The task is to find the biaxial strain in the (001) plane at which Cs2AgBiBr6 (Fm-3m) has a volume per atom of 33.94 Å³, allowing a deviation of 0.05 Å³. To do so, we perform calculations with PBEsol in Quantum ESPRESSO 7.5. Only the settings -2.4, -1.6, -0.8 and 0 % are available for the calculations.

A first calculation is made at -1.6 %. The result is 34.31 Å³. Our result is too high, and we use what is known to decide the next step. As stretching a crystal usually gives it more volume, the appropriate setting is -2.4 %. With it we obtain 33.97 Å³. The result meets the target of 33.94 Å³ within the tolerance, and no further runs are needed.